At which biaxial strain in the (100) plane does the in-plane stress of TiO2 (Pbcn) come to −2.8 GPa, to within 0.6 GPa? This is answered here by LDA calculations using VASP 6.6.1. Only the settings -2, -1, +1 and +2 % can be used for runs.

The first run, at +2 %, gives 6.2 GPa.

A value that is too high has been obtained up to this point. Given that more stretching needs more tensile stress, the next run is made at +1 %. The result is 3.1 GPa.

A straight line through the last two runs reaches the target at about −0.9 %. The nearest available setting, −1 %, gives −3.1 GPa.

With this result inside the tolerance, the search is complete after three runs.